This section searches 12 crystals of four elements for a bulk modulus of 204.3 GPa, with a tolerance of 6.0 GPa. The bulk modulus is calculated for each candidate in turn, with MACE-MPA-0+D3(BJ) in MACE 0.3.16. Earlier calculations give the formation energy of each candidate, as listed below.

| candidate | structure | formation energy (eV/atom) |
|---|---|---|
| GaInP6O18 | P1 | -2.290 |
| Y2Sc9GaN12 | C2/m | -1.861 |
| Sr3ZrTi2O9 | P-3m1 | -3.398 |
| Ga4TeSe2S | Cm | -0.547 |
| Mg4ZnCdO6 | Cm | -2.336 |
| Sc2AlInO6 | R3 | -3.095 |
| Ba3HfTi2O9 | Amm2 | -3.417 |
| Ba2ZrPbO6 | Fm-3m | -2.712 |
| Cs2Pt3Se2S2 | Fmm2 | -0.723 |
| La3YI4O4 | I4mm | -3.094 |
| GePbN2O | Cm | -0.075 |
| LaYAl2O6 | P4/mmm | -3.516 |

In earlier results for crystals of four elements, formation energy and bulk modulus have mostly moved in opposite directions, a higher formation energy going with a lower bulk modulus. This helps decide which candidate to try.

First, Y2Sc9GaN12 is calculated. Its bulk modulus is 191.3 GPa. Too low, so Mg4ZnCdO6 is tried next, with a lower formation energy of -2.336 eV/atom. Its result is 120.6 GPa. The result for Mg4ZnCdO6 moved away from the target, against the rule of thumb, so the formation energy is not all that counts. The search continues. Since the value is too low, the search turns to a lower formation energy, choosing Ba3HfTi2O9 (-3.417 eV/atom). It gives 130.4 GPa. Since the value is too low, the search turns to a lower formation energy, choosing LaYAl2O6 (-3.516 eV/atom). It gives 200.1 GPa. Since the value is within the tolerance, this crystal is the answer, and no further crystals need to be checked.